The question was at which biaxial strain in the (0001) plane the mean nearest-neighbour distance of Zn3GeO4 (R3m) reached 1.9933 Å, within 0.0004 Å. I answered it with calculations using rev-vdW-DF2 in VASP. I was limited to runs at 0, +0.5, +1 and +1.5 %, so no intermediate settings were tried.

The starting point was 0 %, and the run there gave 1.9884 Å.
With the result too low, I used the fact that stretching a crystal usually moves its atoms apart to pick the side of the next step. +1 % gave 1.9942 Å.
Since the target fell between the values at 0 % and +1 %, I tried +0.5 %, which lies in between. That gave 1.9921 Å.
The target of 1.9933 Å could not be reached with the available settings. It sat between the results for the adjacent settings +0.5 % and +1 %, neither of which was within the tolerance. +1 % was the closer one, at 1.9942 Å, and linear interpolation suggested about +0.79 %.